**Looking through crystals of space group F-43m for a crystal of the right density of states near the Fermi level**

Out of 13 crystals of space group F-43m, which one has a density of states near the Fermi level of 0.691 states/eV per atom, to within 0.030 states/eV per atom? I calculated the candidates one by one with WC in SIESTA.

For each candidate we already have the mean nearest-neighbour distance from earlier calculations:

| candidate | mean nearest-neighbour distance (Å) |
|---|---|
| KNaWCl6 | 2.5859 |
| Mg2InPd | 2.8763 |
| KLiWCl6 | 2.5784 |
| TaRuGePbO6 | 2.1400 |
| CoCuAgSn | 2.6823 |
| Ni2AgSn | 2.6587 |
| CuAgPdSb | 2.7876 |
| KCuWCl6 | 2.5553 |
| Li2InPd | 2.7534 |
| CuAgPtSn | 2.7582 |
| InCd2Pd | 2.8927 |
| InNi4Bi | 2.6139 |
| CuSO4 | 1.5634 |

To choose the next candidate, it helps that for crystals of space group F-43m a larger mean nearest-neighbour distance has mostly gone with a lower density of states near the Fermi level in earlier results.

The first candidate is KCuWCl6, with a density of states near the Fermi level of 0.753 states/eV per atom. Too high, so the next choice is InNi4Bi, whose mean nearest-neighbour distance is larger at 2.6139 Å. The result is 0.667 states/eV per atom. So this is the one, and the search ends after two runs.